Calculations with mBJ in VASP 6.6.1 are used, one candidate at a time, to find which of 14 crystals that contain tellurium has an effective hole mass of 0.61 mₑ to within 0.02 mₑ. Prior to the calculations reported here, each structure was relaxed with HSE06. The table below lists the band gap of each candidate, taken from earlier calculations.

```
candidate      structure  band gap (eV)
Ge3PbTe4             R3m           0.82
CdCu2SiTe4         I-42m           0.96
GeTe                 R3m           0.62
Pb2TeSe           P4/mmm           0.64
CdCu2SiTe4          Ama2           0.76
GePb3Te4             R3m           1.08
BeTe         zinc blende           2.67
PbTe           rock salt           1.18
CuAgHgSiTe4          I-4           0.46
LiAl2AgTe4           I-4           2.64
Al5Sb3Te3           Pmm2           1.23
AlAgTe2            I-42d           2.02
GeTe2           P4_12_12           0.86
Ag2HgSiTe3O           Cm           0.99
```

Earlier results for crystals that contain tellurium show that those with a larger band gap mostly have a larger effective hole mass. This guides the choice among the candidates.

A first calculation for AlAgTe2 yields 0.46 mₑ. Next comes LiAl2AgTe4, chosen for its larger band gap of 2.64 eV because the last result was too low, and it yields 0.60 mₑ. Since the result is close enough to the target of 0.61 mₑ, this is the crystal sought, found after two runs.